### Matching a desired density within crystals that contain arsenic

We search 10 crystals that contain arsenic for a density of 4.796 g/cm³ within 0.100 g/cm³. The density of each candidate is calculated separately with PBE in VASP 6.6.1. The mean atomic mass is available for all candidates and appears in the following table.

```
candidate,mean atomic mass (u)
Ga4As3P (P-4m2),66.8
InAs (CsCl type),94.9
CsAs2 (P6/mmm),94.3
B4AsN3 (Pmm2),20.0
AlGa5As6 (P31m),68.8
As2Se (P6_3/mmc),76.3
HoNb2As3 (P6/mmm),95.9
NbBe3As (Pm-3m),39.0
LuYAs2 (P4/mmm),103.4
Ru3As (Cu3Au type),94.5
```

Among crystals that contain arsenic, a higher mean atomic mass mostly goes with a higher density. This is known from earlier results. We use it to choose the next candidate. For As2Se, the first candidate, the density is 5.820 g/cm³. Too high a result calls for a lower mean atomic mass. The candidate Ga4As3P, at 66.8 u, gives 4.827 g/cm³. This crystal meets the target within the tolerance. The search is complete.